Strain along [0001] under uniaxial stress needed for a given transverse strain in Cd2SeS (P3m1)

The aim is to find the strain along [0001] under uniaxial stress at which Cd2SeS (P3m1) has a transverse strain of −0.45 %, within 0.05 %. Method: PBE in VASP. Runs are possible only at the following settings: -1.5, -0.75, +0.75 and +1.5 %.

At −0.75 % the result is 0.23 %.

The value so far is too high. Since a crystal that is stretched in one direction usually shrinks across it, the next setting is +1.5 %. It gives −0.45 %. That result is close enough to −0.45 %. The search stops after two runs.